I want the biaxial strain in the (100) plane at which GaIn3Te2Se2 (F222) has a density of 5.540 g/cm³, to within 0.007 g/cm³. To find it, I run PET-OMat-S calculations in UPET. For the calculations, I am limited to 0, +0.5, +1 and +1.5 %.

The first run, at 0 %, gives 5.636 g/cm³. With the value too high, I use the fact that stretching a crystal usually lowers its density and pick +1 % next. This gives 5.538 g/cm³. That is close enough to the target of 5.540 g/cm³, and I stop.